Sought is the strain along [11-20] under uniaxial stress at which MgCdS2 (P3m1) has a band gap of 2.817 eV (within 0.005 eV). Calculations with LAK in VASP are used for this. The calculations were done on structures that had previously been relaxed with PBEsol. Runs may be carried out at -3, -2, -1 and 0 %, and at no other settings.

A starting run at 0 % yields 2.913 eV. Too high a value was returned by the first run, made at an extreme setting. This left settings on a single side, of which -1 % was taken next. It gave 2.885 eV. A straight line through the last two runs reaches the target at about -3.4 %. The nearest available setting, -3 %, gives 2.816 eV. This result is accepted, as it falls within the tolerance of the target. The search required three runs.